Among 14 crystals of space group P4/nmm, one with a volume per atom within 0.5 Å³ of 19.0 Å³ is sought. Calculations are performed with PET-OMat-S+D3(BJ) in UPET for a single candidate at a time. As a basis for the selection, the table lists the previously known mean atomic mass of each candidate.

\begin{tabular}{lr}
\hline
candidate & mean atomic mass (u) \\
\hline
LaBiS2O & 86 \\
BaClF & 64 \\
LaSCl & 69 \\
BaBrF & 79 \\
LaOF & 58 \\
LaClO & 63 \\
CsMgSb & 93 \\
LaIO & 94 \\
NaMgAs & 41 \\
BiIO & 117 \\
LaZnSbO & 86 \\
BaIF & 94 \\
BaSnF4 & 55 \\
BiClO & 87 \\
\hline
\end{tabular}

Earlier results for crystals of space group P4/nmm show that those with a higher mean atomic mass mostly have a larger volume per atom. This guides the choice of candidates.

The search begins with BaSnF4, which gives 17.5 Å³. As the result falls short of the target, the next candidate should have a higher mean atomic mass. BaClF, at 64 u, is chosen and yields 23.6 Å³. Drawing a straight line through the two most recent results, one expects the target at a mean atomic mass of roughly 57 u. Among those left, LaOF (58 u) is nearest, and its result is 15.9 Å³. A linear estimate from the last two results places the target near a mean atomic mass of 60 u. The nearest remaining candidate is LaClO, with 63 u, which yields 19.2 Å³. This crystal therefore meets the target of 19.0 Å³, and the search concludes after four runs.